We looked for the pressure at which KF (rock salt) has a lattice thermal conductivity at 300 K of 9.55 W/(m K), to within 0.50 W/(m K), using PBEsol in GPAW. The possible settings were 0, 3, 6 and 9 GPa, and runs were restricted to these.

The first run, at 0 GPa, gave 5.77 W/(m K). After the first run at the end of the range gave too low a value, the only settings left were on one side of it. We ran 3 GPa next. The result was 9.28 W/(m K). This was close enough to 9.55 W/(m K), which ended the search after two runs.